The goal is a volume per atom of 11.79 Å³ for BP (wurtzite), within 0.02 Å³. We look for the biaxial strain in the (0001) plane that gives it. The runs use SCAN in VASP 6.6.1. The catch is that runs exist for -1, -0.5, 0, +0.5 and +1 % and for nothing in between.

The first run is at 0 %. It gives 11.56 Å³. The value came out too low. What we know is that stretching a crystal usually gives it more volume. So +0.5 % is the sensible next step. It gives 11.67 Å³. Use the last two points for a linear estimate. That gives about +1.05 %. The available setting nearest to it is +1 %, with 11.78 Å³. This meets the target 11.79 Å³ within the tolerance. No more runs are needed.